The question is at which strain along [110] under uniaxial stress the minimum direct gap of SiO2 (rutile) reaches 5.10 eV, within 0.02 eV. Calculations with PBE in VASP answer it. No settings other than -1.2, 0, +1.2 and +2.4 % were accessible to the calculations.

The initial run at +1.2 % yields 4.91 eV. This is too low, and a single run does not show which way to go, so a second run is made at +2.4 %. It gives 4.81 eV. A straight line through the last two runs reaches the target at about -1.1 %. The nearest available setting, -1.2 %, gives 5.11 eV. The search thus ends after three runs, the target of 5.10 eV being met within the tolerance.